Using VASP and r2SCAN, we search for the pressure at which Si (Ia-3) reaches a lattice parameter a of 6.64 Å within 0.01 Å. Calculations are available only at the following settings: 0, 1.5, 3 and 4.5 GPa.

We begin at 4.5 GPa and obtain 6.55 Å.

The value so far is too low. Because pressure usually shortens the lattice parameters, the next setting should lie on the side this indicates, so we try 1.5 GPa. It gives 6.61 Å.

Fitting a straight line to the last two results puts the target at roughly 0.0 GPa. Running at 0 GPa, the nearest setting, gives 6.64 Å.

We have reached the target of 6.64 Å within the tolerance, so we stop.

All of the runs discussed in the steps above are summarised in the table that follows, in the order they were made.

```
pressure (GPa),a (Å)
4.5,6.55
1.5,6.61
0,6.64
```